### Finding a crystal with a given ionisation energy among films with (10-10) faces

This section identifies which of 10 films with (10-10) faces has an ionisation energy of 5.1 eV, within 0.1 eV. We calculated candidates one by one with HSE06@PBE in GPAW. Structural relaxation had been done with PBE before these calculations.

We list below the band gap of each candidate. The values come from earlier calculations.

| candidate | crystal structure | film | band gap (eV) |
|---|---|---|---|
| GaIn5P6(10-10) | P31m | 6.2 Å | 1.81 |
| Li4ICl3(10-10) | – | 14 Å, I at the surface | 4.34 |
| SiO2(10-10) | P3_121 | 15.9 Å | 4.39 |
| MgZn5O6(10-10) | P31m | 9.9 Å | 3.21 |
| AlSb(10-10) | wurtzite | 11.4 Å | 1.60 |
| AlGa2In3N6(10-10) | P31m | 15.2 Å | 1.62 |
| Zn3Te2S(10-10) | – | 11 Å, S at the surface | 2.06 |
| Al5InN6(10-10) | P31m | 4.8 Å | 2.83 |
| MgZnSe2(10-10) | P6_3mc | 3.6 Å | 3.41 |
| ZnO(10-10) | wurtzite | 11.4 Å | 2.51 |

Earlier results for films with (10-10) faces show that those with a larger band gap mostly have a higher ionisation energy. We used this to guide the choice.

We began with MgZn5O6(10-10), which gives 7.7 eV. The value is too high. The next candidate, AlSb(10-10), has a smaller band gap of 1.60 eV and gives 5.1 eV. This is the crystal that was sought.